### Search over biaxial strain in the (010) plane for the target band gap of TiSiO4 (C2)

The task is to determine the biaxial strain in the (010) plane that brings the band gap of TiSiO4 (C2) to 3.45 eV within 0.01 eV. All runs use WC in SIESTA 5.4.2. The geometries used here come from an earlier relaxation with PBEsol. Only the settings -1, 0, +1 and +2 % can be run.

At 0 %, the first result is 3.48 eV.

The result is above the target. A second run at +1 % is needed to see which way to go, and it gives 3.45 eV. The target of 3.45 eV is met within tolerance, and the search stops here.